We ask which of 10 crystals of four elements has an effective hole mass of 0.43 mₑ, within 0.04 mₑ, and calculate the effective hole mass one candidate at a time with r2SCAN in the unnamed plane-wave code.

The following table collects the minimum direct gap of the candidates, taken from earlier calculations.

```
candidate,minimum direct gap (eV)
Zn3CdSeS3 (R3m),2.00
AlGaHgSe4 (I-4),1.79
Mg2ZnCdTe4 (P3m1),1.65
SiGeSn2O8 (P1),3.26
Si4GeSnN8 (Pm),3.43
Li3PSe2S2 (Fmm2),2.20
HfTiSi2O8 (Immm),1.85
Na2AlGaS4 (I-4),3.80
Ti2Pt2SiGe (R3m),1.44
Mg3Hg3SeS5 (P3m1),0.50
```

The search draws on earlier results for crystals of four elements, in which the effective hole mass is mostly larger where the minimum direct gap is larger.

1. For Li3PSe2S2, the first candidate, we obtain an effective hole mass of 1.32 mₑ.
2. Since the value lies above the target, we choose a smaller minimum direct gap and calculate Mg3Hg3SeS5 (0.50 eV), which gives 0.30 mₑ.
3. The value falls short, so we move to Mg2ZnCdTe4, with a larger minimum direct gap of 1.65 eV. It returns 0.38 mₑ.
4. From a linear estimate, the target lies at a minimum direct gap of about 2.37 eV. Among the candidates left, Zn3CdSeS3 is closest with 2.00 eV, giving 0.41 mₑ.

This crystal meets 0.43 mₑ, and the search concludes.